Which of 15 crystals that contain selenium has a mean nearest-neighbour distance of 2.5828 Å, within 0.0200 Å? Candidates are calculated one after another with PBE in VASP.

The mean atomic mass, already known for each candidate, is listed below.

```
candidate      structure  mean atomic mass (u)
Hg2Pb2Se3S            Pm                 135.6
Mg2Zn3CdSe3S3       P31m                  57.5
PdSe            wurtzite                  92.7
ZnSn3Te3Se           R3m                 110.4
Be3Cd4Te6Se          R3m                  94.4
K4SeS4             P-43m                  40.4
Na4SeSO8            F222                  23.6
OsTeSe            Pmn2_1                 132.3
Mg2SeS            Pmc2_1                  39.9
Zn3TeSe2            Imm2                  80.3
Pd4Se5S3              R3                  76.4
TlFe3Se3          P6_3/m                  87.0
CsLuTeSe            Pmm2                 128.6
SrPb3Se4           Pm-3m                 128.1
InSbTe2Se             Pm                 114.2
```

Earlier results for crystals that contain selenium show that those with a higher mean atomic mass mostly have a larger mean nearest-neighbour distance. This is used to guide the choice of candidates.

A mean nearest-neighbour distance of 2.4973 Å is obtained for Mg2SeS, the first candidate.

The result is too low. Mg2Zn3CdSe3S3, whose mean atomic mass is higher at 57.5 u, follows and gives 2.4636 Å.

Contrary to the rule of thumb, Mg2Zn3CdSe3S3 lies further from the target, which shows that the mean atomic mass alone does not decide. The search goes on. Since the value is too low, Pd4Se5S3 is calculated next for its higher mean atomic mass of 76.4 u. The result is 2.3794 Å.

The value for Pd4Se5S3 departs from the target despite the rule of thumb, indicating that the mean atomic mass is not decisive by itself. The search proceeds. Since the value is too low, Be3Cd4Te6Se is calculated next for its higher mean atomic mass of 94.4 u. The result is 2.5835 Å.

The search among the crystals ends here, since this one fulfils the condition.